## Exercise: setting the density of VGeSnC (R3m) by changing the pressure

We want to know at which pressure the density of VGeSnC (R3m) comes to 6.449 g/cm³, allowing 0.030 g/cm³ either way. LDA calculations in SIESTA will tell us. You can only run the calculation at the following settings: 0, 2, 4 and 8 GPa.

Starting at 0 GPa, we obtain 6.197 g/cm³.
At this point the result is too low, and pressure raises the density. The search therefore continues with 2 GPa, which yields 6.359 g/cm³.
The linear estimate from the last two runs is about 3.1 GPa. Of the available settings, 4 GPa is nearest. It gives 6.503 g/cm³.
The search ends without a match. The target of 6.449 g/cm³ lies between the results for 2 GPa and 4 GPa, which are neighbours among the available settings, and both miss the tolerance. Of the two, 4 GPa comes closest with 6.503 g/cm³. Drawing a straight line between them puts the target at about 3.2 GPa.

Here are all of these runs together, in the order we carried them out.

```
pressure (GPa)  density (g/cm³)
0                         6.197
2                         6.359
4                         6.503
```